### Screening crystals that contain scandium for a target effective hole mass

Among 10 crystals that contain scandium, which one has an effective hole mass equal to 0.78 mₑ, to within 0.06 mₑ? We answer this by calculating the effective hole mass of candidates in turn, using r2SCAN+rVV10 in the unnamed plane-wave code. The table below gives the minimum direct gap of each candidate, taken from earlier calculations.

| candidate | structure | minimum direct gap (eV) |
|---|---|---|
| ScInO3 | R-3 | 4.11 |
| ScPbPI2 | P-6m2 | 1.14 |
| ScAl2BiO6 | R3 | 3.52 |
| Sc2SnTe4 | R-3m | 0.83 |
| Y2ScGaN4 | R3m | 1.76 |
| YSc3AlN5 | R3m | 1.47 |
| ScGe2SbSe5 | P3m1 | 0.75 |
| Sc2TaBiO8 | I-4 | 2.16 |
| Sc2TeSe2 | R3m | 1.36 |
| Sc2TaVO8 | I-4 | 2.86 |

Earlier results for crystals that contain scandium show that those with a larger minimum direct gap mostly have a larger effective hole mass. We use this to guide the choice.

1. We begin with ScInO3, and its effective hole mass is found to be 1.84 mₑ.
2. The result is above the target. The next candidate should have a smaller minimum direct gap, and Sc2TaBiO8, at 2.16 eV, gives 1.92 mₑ.
3. This result for Sc2TaBiO8 runs against the rule of thumb, showing that other things besides the minimum direct gap matter. The search continues. To bring the value down, we move to ScGe2SbSe5, whose minimum direct gap of 0.75 eV is smaller. Its result is 0.81 mₑ.

This crystal is therefore the one we wanted, found after three runs.